Calculations with r2SCAN+D3(BJ) in VASP serve to find the pressure at which the lattice parameter c of In2TeSe (R3m) equals 25.122 Å within 0.100 Å. Runs could be performed at 0, 2, 4 and 8 GPa and at no other settings.

The first run, at 0 GPa, gives 25.952 Å. It is known that pressure usually shortens the lattice parameters. As the current value is too high, the next run uses 4 GPa and gives 24.575 Å. A linear estimate from the last two runs puts the target near 2.4 GPa. The closest setting available is 2 GPa, which gives 25.054 Å. This falls within the tolerance, which concludes the search.